### Tuning YN (rock salt) to a chosen minimum direct gap by varying the isotropic strain

Using the unnamed code with PBE, we search for the isotropic strain at which YN (rock salt) has a minimum direct gap of 0.71 eV, to within 0.02 eV. Runs can be done at -2.5, -2, -1, 0, +0.5, +1.5 and +2.5 %, but not at any setting in between or beyond.

The first run, at 0 %, gives 0.61 eV.

Since the result is too low and the direction is not yet known, we make a second run at +2.5 %. The result is 0.77 eV.

Drawing a straight line through the last two points puts the target near +1.56 %, so we run at +1.5 %, the closest setting available, and get 0.71 eV.

That falls close enough to 0.71 eV, and the search is done.